This section searches 14 crystals that contain selenium for an effective hole mass of 0.895 mₑ, with a tolerance of 0.030 mₑ. The effective hole mass is calculated for each candidate in turn, with GLLB-SC in GPAW. Before these calculations, the structures were relaxed with a different method, PBEsol.

The following values of band gap come from earlier calculations on the candidates.

| candidate | structure | band gap (eV) |
|---|---|---|
| CdSe | zinc blende | 1.44 |
| ZnCd3SeS3 | Cm | 2.20 |
| ZnSe | P6_3mc | 2.39 |
| Zn2Be2Te2SeS | P3m1 | 2.15 |
| Zn2Pb2Te2SeS | P3m1 | 1.41 |
| ZnHgSeS | P3m1 | 1.02 |
| Mg6TeSeS4 | R3 | 5.14 |
| MgZnSe2 | P3m1 | 2.94 |
| Mg3CdSe3S | R3m | 3.94 |
| Ca2Zn2SeS3 | P3m1 | 2.84 |
| Cd3HgSeS3 | P3m1 | 1.28 |
| MgCdSeS | P3m1 | 3.25 |
| HfSnSe2S2 | C2 | 2.09 |
| Cd2HgSeS2 | I-4m2 | 1.18 |

In earlier results for crystals that contain selenium, band gap and effective hole mass have mostly risen together, a larger band gap going with a larger effective hole mass. This helps decide which candidate to try.

Starting with MgZnSe2, the effective hole mass comes out at 0.422 mₑ. The value falls short of the target. Next is Mg6TeSeS4, which has a larger band gap (5.14 eV), and it gives 0.899 mₑ. With this result the target is met, and the search among the crystals is complete.